## Matching a wanted elastic constant C33 within a set of crystals of three elements

Here we have 11 crystals of three elements. We want one whose elastic constant C33 is 128.12 GPa, give or take 10.00 GPa. The runs use PET-OMat-S in UPET 0.3.1, one candidate at a time.

Below is the mean nearest-neighbour distance of each candidate, as found in earlier calculations.

```
candidate,mean nearest-neighbour distance (Å)
Al2Ga2Ni7 (P-6m2),2.3708
FeCoPd (P3m1),2.5217
CuPdSn (I4/mmm),2.6765
AlMo3C2 (P6_3/mmc),2.2310
ZnGeO3 (R-3),1.9248
Cd4SnSe5 (I4/mmm),2.8569
WSnTe8 (P422),2.8831
Mn3Fe3Si2 (P-6m2),2.5126
Zr2Ru3N5 (R-3m),2.1626
Al3NiRu (I4mm),2.5310
AlInP2 (P-4m2),2.4418
```

Earlier results for crystals of three elements show a pattern. Those with a larger mean nearest-neighbour distance mostly have a lower elastic constant C33. We use this to choose the next candidate. Our first choice is AlMo3C2. The calculated elastic constant C33 is 345.63 GPa. The value is above the target. Next comes CuPdSn, whose mean nearest-neighbour distance is larger at 2.6765 Å. The result is 132.07 GPa. We have found a match. CuPdSn gives 132.07 GPa.